Determination of the strain along [001] under uniaxial stress at which NaLiAsPN4 (I-4) attains a given volume per atom

The question to be answered is at which strain along [001] under uniaxial stress the volume per atom of NaLiAsPN4 (I-4) reaches 10.897 Å³, within 0.006 Å³. It is answered by calculations with PBEsol in VASP. Calculations can be carried out at the following settings only: -1.5, -0.75, 0, +0.75 and +1.5 %.

At -1.5 %, the calculation yields 10.861 Å³.

The next setting is fixed by the observation that stretching a crystal usually gives it more volume. As the present value is too low, the run is made at -0.75 %. It gives 10.894 Å³.

This is within the tolerance, and the search is ended.